This search looked for the share of Te replaced by Se that gave CdTe (zinc blende) a lattice parameter a of 6.0917 Å, within 0.0200 Å. The lattice parameter a was calculated with PBEsol, using Quantum ESPRESSO. Runs were possible only at the settings 0, 25, 50, 75 and 100 %, so the calculations were limited to these values.

The first run, at 0 %, gave 6.5023 Å. With the first result too high at the outermost setting, only one direction was left to search. I then ran 50 %, and it gave 6.2967 Å.

From a straight line through the two most recent runs, the target lay at about 100 %. The next run was made at 100 %, the nearest available setting, and gave 6.0897 Å. The result was within the tolerance, and the search ended here after three runs.